**Search over isotropic strain for a target shortest interatomic distance in Rh (fcc)**

Using the unnamed code with LDA, we look for the isotropic strain at which the shortest interatomic distance of Rh (fcc) comes to 2.69 Å, to within 0.01 Å. Runs are possible only at -3, -2, -1.5, -1, 0, +0.5, +1.5, +2, +2.5 and +3 %.

Starting at 0 % yields 2.65 Å.

Next is +1.5 %, chosen because stretching the lattice lengthens the bonds and the value so far is too low. It gives 2.69 Å. This falls within the tolerance, so the search for 2.69 Å ends with two runs.